**Adjustment of pressure to reach a target lattice parameter a in BaSe (rock salt)**

The search concerns BaSe (rock salt) and asks which pressure brings its lattice parameter a to 6.5602 Å, within 0.0050 Å. The answer is obtained from PW91 calculations in SIESTA. Calculations are available only at 0, 0.5, 1 and 2 GPa.

The search begins at 0 GPa, where the result is 6.6624 Å. Pressure usually shortens the lattice parameters, as is known. As the value so far is too high, the search continues with 1 GPa, which produces 6.6067 Å. A linear estimate from the last two runs places the target at about 1.83 GPa. The run is made at 2 GPa, the nearest available setting, and gives 6.5571 Å. This lies within the tolerance, and no further runs are required.